I look among 10 crystals of three elements for one with a formation energy of -0.5166 eV/atom, to within 0.1000 eV/atom. Each candidate is calculated in turn with SevenNet-0+D3(BJ) in SevenNet 0.13.0.

From earlier calculations I already have the volume per atom of each candidate:

| candidate | structure | volume per atom (Å³) |
|---|---|---|
| LaAlO3 | P3m1 | 12.89 |
| Zr2SeO3 | Pmm2 | 17.46 |
| Al3Ga4As7 | C2 | 22.84 |
| Li8SnO6 | R-3 | 8.65 |
| ZnSnO2 | Cm | 16.08 |
| ZnCdO2 | P3m1 | 14.28 |
| CsRb3H4 | Pm-3m | 28.21 |
| Sn2Se3S | C2/m | 24.23 |
| CdSe3C | R-3c | 23.06 |
| CuBS2 | I-42d | 13.74 |

For crystals of three elements, earlier results suggest that the formation energy is mostly higher where the volume per atom is larger. I pick candidates on that basis.

1. The first crystal I calculate is LaAlO3, with a formation energy of -2.8869 eV/atom.
2. Too low, so next a crystal with a larger volume per atom: CsRb3H4, at 28.21 Å³. It gives -0.2555 eV/atom.
3. That is above the target. I move to a smaller volume per atom and take Sn2Se3S (24.23 Å³), which gives -0.4461 eV/atom.

That is the one. I stop here.